The aim is to find the biaxial strain in the (0001) plane that gives Ta2Co9Mo (R3m) a strain normal to the plane of 0.542 %, to within 0.100 %. Runs with PBEsol in VASP 6.6.1 settle the question. Runs are available only at the following settings: -1.6, -0.8, +0.8 and +1.6 %.

At -1.6 %, the starting point, the result is 0.996 %. Going to +0.8 % is the natural next step, because the value is too high and a crystal that is stretched in a plane usually gets thinner across it. The run at +0.8 % gives -0.499 %. A straight line through the last two runs reaches the target at about -0.87 %. The nearest available setting is -0.8 %, which gives 0.497 %. This is close enough to 0.542 %, so no further runs are needed.